## Search for the biaxial strain in the (111) plane that gives Ni3Ge (Cu3Au type) the wanted volume per atom

At which biaxial strain in the (111) plane does the volume per atom of Ni3Ge (Cu3Au type) reach 11.13 Å³, within 0.02 Å³? This was determined with CHGNet 0.3.0 calculations in the chgnet package. At -4.5, -3, -1.5 and 0 %, and at no other setting, runs could be performed.

Starting at 0 %, the calculation yields 11.36 Å³.
It is known that stretching a crystal usually gives it more volume. With the current value too high, −3 % is chosen next and yields 11.12 Å³.
With this value inside the tolerance, the search is complete.
Exactly 11.13 Å³ would correspond to about −2.87 %, as interpolation between the runs shows.